Which of 16 crystals that contain magnesium has a density of 3.15 g/cm³, within 0.10 g/cm³? Candidates are calculated one at a time with PBEsol in VASP 6.6.1. The mean atomic mass of each candidate is already known and is listed below.

| candidate | mean atomic mass (u) |
|---|---|
| Mg6SiGe2 (Immm) | 35 |
| MgGeAsP (R3m) | 51 |
| Mg2TeS (Pmn2_1) | 52 |
| Mg3HgTe4 (P-43m) | 98 |
| Mg3SbAs (P2/m) | 54 |
| Mg2NF (R3m) | 20 |
| RbYMg4As4 (P2/m) | 57 |
| MgCdTe2 (Pmc2_1) | 98 |
| Mg2HfGeO6 (Cm) | 40 |
| CsKMg2F6 (Fm-3m) | 33 |
| CaMgSi2O6 (R-3) | 22 |
| Li4MgCdO4 (C2/m) | 23 |
| MgCd3O4 (Cmmm) | 53 |
| MgTiO3 (R32) | 24 |
| MgZr2PbS6 (Pmm2) | 61 |
| Lu2MgS4 (spinel) | 72 |

Earlier results for crystals that contain magnesium show that those with a higher mean atomic mass mostly have a higher density. This was used to guide the choice.

The first calculation is for Li4MgCdO4 and gives 3.47 g/cm³. Because the result is too high, Mg2NF is calculated next, as its mean atomic mass of 20 u is lower. It gives 2.56 g/cm³. Too low a value calls for a higher mean atomic mass. The next candidate, CaMgSi2O6 with 22 u, gives 3.21 g/cm³. The result matches the target of 3.15 g/cm³, so this is the crystal sought. The search took three runs.